### Search over biaxial strain in the (11-20) plane for a chosen in-plane stress of Al3GaO6 (R3)

The aim was to find the biaxial strain in the (11-20) plane at which the in-plane stress of Al3GaO6 (R3) reached 7.09 GPa, within 0.70 GPa. Calculations with PET-MAD-S 1.6 in UPET 0.3.1 were used. Runs were possible only at -1.5, -0.75, +0.75 and +1.5 %.

A first calculation at -0.75 % returned -3.67 GPa.

The value so far was too low. Since more stretching needs more tensile stress, the next run used +1.5 %, which gave 6.65 GPa. This was close enough to 7.09 GPa to end the search. In total it took two runs.